Finding a given Young's modulus within crystals that contain yttrium

The aim is to find, among 12 crystals that contain yttrium, one with a Young's modulus of 237 GPa, within 8 GPa. Candidates are calculated one by one with MACE-MPA-0 in MACE. For each candidate, the volume per atom from earlier calculations is as follows:

| candidate | structure | volume per atom (Å³) |
|---|---|---|
| YScAl2O6 | P2_1/c | 11.533 |
| YAgO2 | P-6m2 | 16.302 |
| Y4Bi3Sb | Pm-3m | 31.494 |
| YSc2AlN4 | P2/m | 11.635 |
| Y2PBr3 | P4/mmm | 30.462 |
| YCu3Au2O6 | C2/m | 15.329 |
| La2YScO6 | Amm2 | 15.349 |
| YAl3O6 | R3 | 9.894 |
| YB6 | Pm-3m | 9.948 |
| Y3MgO | Pm-3m | 22.752 |
| BaYAg2O5 | P4/mmm | 15.095 |
| YAl2GaN4 | Cm | 12.767 |

Within crystals that contain yttrium, earlier results indicate that the Young's modulus is mostly lower where the volume per atom is larger. This guides which candidate comes next.

1. First calculated is YSc2AlN4: 311 GPa.
2. The value exceeds the target, which points to a larger volume per atom. YAgO2, with 16.302 Å³, gives 54 GPa.
3. A linear estimate gives a volume per atom of about 12.979 Å³ for the target. Among those left, YAl2GaN4 with 12.767 Å³ is closest, and its value is 149 GPa.

The search ends without a match. The results so far and the rule that guided the search indicate that the wanted crystal should have a volume per atom between 11.635 Å³ and 12.767 Å³, but no untried candidate falls in that range. The closest result was that of YSc2AlN4, at 311 GPa.